### Screening crystals of four elements by effective electron mass

I searched 11 crystals of four elements for an effective electron mass of 0.7 mₑ, with a tolerance of 0.1 mₑ, calculating one candidate at a time with PBEsol in ABINIT 10.8.3.

Here is the minimum direct gap for each candidate, taken from earlier calculations:

```
candidate	structure	minimum direct gap (eV)
Al4Sb2AsP	P3m1	0.3
Sc2GaInO6	P-3m1	2.2
KNaTa2O6	Amm2	2.4
Li2SnTeO6	R3	2.0
LuGa2InO6	R3	2.5
LaLuAl2O6	R32	5.0
Ga2In2AsP3	Pmm2	0.5
Zn2HgSe2S	I-4m2	0.4
RbMgBO3	P6_3/mmc	4.1
Cs2TaNbO6	P4/mmm	1.3
LaYAl2O6	R32	4.6
```

I chose the next candidate using a trend from earlier results: for crystals of four elements, a larger minimum direct gap mostly means a larger effective electron mass. I started with Sc2GaInO6, which gives 0.3 mₑ. The value is too low, so RbMgBO3 is tried next for its larger minimum direct gap of 4.1 eV. It gives 0.4 mₑ. To bring the value up, LaLuAl2O6 is chosen for its larger minimum direct gap (5.0 eV). Result: 1.7 mₑ. A straight line through the last two results puts the target at a minimum direct gap of about 4.3 eV. Of the candidates left, LaYAl2O6 comes nearest with 4.6 eV, and it gives 1.3 mₑ. After four runs, I have to stop here without a match. Going by the results so far and the rule I used to choose candidates, the crystal I'm after should have a minimum direct gap between 4.1 eV and 4.6 eV, but none of the candidates I haven't tried yet falls in that range. The closest I got was 0.4 mₑ for RbMgBO3.